At which biaxial strain in the (001) plane does the volume per atom of TiO2 (P4_2/mnm) reach 10.19 Å³ within 0.01 Å³? Determined by calculations with Buckingham in LAMMPS. Only the settings -0.5, 0, +0.5 and +1 % are available for runs.

The first run, at 0 %, gives 10.12 Å³. It is known that stretching a crystal usually gives it more volume. With the value too low, this favours +0.5 %, which gives 10.19 Å³. The search is complete after two runs, as this result lies within tolerance.